At which strain along [001] under uniaxial stress does the phonon-limited hole mobility at 300 K along the stress of AlAs (zinc blende) come to 241.81 cm²/(V s), to within 3.00 cm²/(V s)? This question is addressed through PBEsol calculations carried out in Quantum ESPRESSO 7.5. The mobility also draws on other calculations: HSE06 bands from VASP, and GGA electron–phonon couplings from Quantum ESPRESSO. Only the settings 0, +1.5, +3 and +4.5 % are open to calculation in the present work.

The initial run was made at +3 % and produced 219.64 cm²/(V s). To determine the direction of change, given that the value is too low, a second run was made at +1.5 %. It produced 188.50 cm²/(V s). A straight line through the last two runs reaches the target at about +4.1 %. The nearest available setting is +4.5 %, which gave 241.80 cm²/(V s). This lies within the tolerance of the target, and the search is concluded after three runs.

The runs described above are listed below in the order in which they were carried out.

| strain (%) | phonon-limited hole mobility at 300 K along the stress (cm²/(V s)) |
|---|---|
| 3 | 219.64 |
| 1.5 | 188.50 |
| 4.5 | 241.80 |